## Finding the pressure at which MgGeO3 (P4mm) reaches a given lattice parameter a

Using PBE+D3(BJ) in GPAW 26.7.0, we search for the pressure at which the lattice parameter a of MgGeO3 (P4mm) lies within 0.0006 Å of 3.4919 Å. Runs are available only at 0, 0.5, 1 and 1.5 GPa, and no intermediate settings may be used.

We begin at 0 GPa and obtain 3.4991 Å.

At this stage the value is too high. It is known that pressure usually shortens the lattice parameters, and so the setting 0.5 GPa should bring the value closer to the target. The run gives 3.4952 Å.

Drawing a straight line through the last two results, we expect the target near 0.92 GPa. We therefore run at 1 GPa, the closest setting available, and obtain 3.4915 Å.

That is close enough to 3.4919 Å to meet the tolerance, and the search is therefore finished.